The task is to find the biaxial strain in the (0001) plane that gives Sc2AlIn2N5 (R3m) a mean nearest-neighbour distance of 2.225 Å. The result may differ from the target by 0.002 Å. Each run uses PBE in CP2K. Runs can be carried out at -1.2, 0, +1.2 and +2.4 % and at no other settings.

At 0 %, the first run gives 2.240 Å.
The current value is too high. From physics, stretching a crystal usually moves its atoms apart. The search therefore moves to -1.2 %. This run gives 2.225 Å.
The result falls inside the tolerance. The search is complete.